Target: a minimum direct gap of 0.56 eV, within 0.04 eV. The candidates are 11 crystals that contain sulfur. Their minimum direct gap is calculated one by one with PBEsol in GPAW. Relaxation of the structures was done first, with PBE. For all candidates, the mean atomic mass is known in advance. The values follow.

| candidate | structure | mean atomic mass (u) |
|---|---|---|
| Mg4Te2SeS | Pm | 57.9 |
| MgCd3Te2S2 | P3m1 | 85.1 |
| Pb2SeS | Pmm2 | 131.4 |
| CdSiGe2S5 | Cm | 49.6 |
| KZrAuS3 | Cmcm | 70.6 |
| Zn2CdS3 | P3m1 | 56.6 |
| Zn3Se2S | P3m1 | 64.4 |
| Mg2NbAlS6 | R3 | 36.1 |
| Zn3Be3Se2S4 | Cm | 42.4 |
| Zn4SeS3 | P3m1 | 54.6 |
| FeTeS | Pmn2_1 | 71.8 |

The candidates are crystals that contain sulfur. For such crystals that contain sulfur, earlier results link a higher mean atomic mass with a smaller minimum direct gap in most cases. The choice relies on this link.

The first candidate is FeTeS. Its minimum direct gap comes out at 0.45 eV. The result is too low. Next comes Zn3Se2S, with a lower mean atomic mass of 64.4 u. Its value is 1.17 eV. The last two results define a straight line. It reaches the target at a mean atomic mass of roughly 70.7 u. KZrAuS3, at 70.6 u, is the nearest remaining crystal. It yields 0.62 eV. The search ends without a match. The results so far and the search rule put the wanted mean atomic mass between 70.6 u and 71.8 u. No untried candidate falls in that range. The closest result came from KZrAuS3, at 0.62 eV. The search took three runs.